# A target formation energy among crystals that contain molybdenum

We want a crystal with a formation energy of -0.45 eV/atom, to within 0.04 eV/atom, from a list of 9 crystals that contain molybdenum. The calculations, with PBEsol in the unnamed plane-wave code, go one candidate at a time. For each of the candidates, the mean nearest-neighbour distance is known from previous calculations:

```
candidate          mean nearest-neighbour distance (Å)
Nb2V3Mo (R-3m)                                   2.666
TiMoN (P3m1)                                     2.065
TaW5Mo2 (I4/mmm)                                 2.737
Ta5Mo (Cmmm)                                     2.785
NbMoAs4 (P2/m)                                   2.566
MoN (P6_3/mmc)                                   2.146
CrMo3N4 (P-6m2)                                  2.096
LiTa2Mo (Heusler)                                2.743
Ba2TiMoO6 (Fm-3m)                                2.158
```

Among crystals that contain molybdenum, a larger mean nearest-neighbour distance has mostly gone together with a higher formation energy in earlier results, and the search makes use of this. The first candidate is TaW5Mo2, whose formation energy comes out at -0.05 eV/atom. The result is above the target. Turning to a crystal with a smaller mean nearest-neighbour distance, we pick NbMoAs4 (2.566 Å) and get -0.44 eV/atom. This result is within the tolerance, and so this crystal is the answer to the search.